This search targets a band gap of 2.272 eV (within 0.100 eV) among 15 crystals that contain gallium. I calculate candidates one by one with PBE in CP2K 2026.2. Before these calculations, I relaxed the crystal structures with a different method, r2SCAN.

Each candidate's mean atomic mass is known in advance, as listed in the following table.

| candidate | mean atomic mass (u) |
|---|---|
| GaAgTe2 (R-3m) | 108.20 |
| Ba6GaBiO2 (P4/mmm) | 113.47 |
| LuAlGa2O6 (Cm) | 43.74 |
| AlGaIn6S8 (Amm2) | 65.13 |
| LaGa2Pd2 (I4/mmm) | 98.24 |
| Ga2O3 (C2/m) | 37.49 |
| Ga6As3P2N (Cm) | 59.92 |
| GaInTeSe (Ima2) | 97.78 |
| LuGaO3 (R3c) | 58.54 |
| GaTlSe2 (I4/mcm) | 108.01 |
| CeGa6Pd (P4/mmm) | 83.11 |
| NaAlGa3 (P6/mmm) | 51.83 |
| Sc8Al2GaInN12 (P-1) | 31.93 |
| Al2Ga3InP6 (Cm) | 46.98 |
| GaB2PN2 (P3m1) | 25.06 |

Among crystals that contain gallium, a higher mean atomic mass has mostly gone with a smaller band gap in earlier results, and I rely on this to choose among the candidates. I begin with LaGa2Pd2 and find a band gap of 0.000 eV. Too low. A crystal with a lower mean atomic mass comes next, namely Ga2O3 at 37.49 u, which gives 2.307 eV. This crystal is the one sought, as its value is close enough to 2.272 eV to meet the tolerance.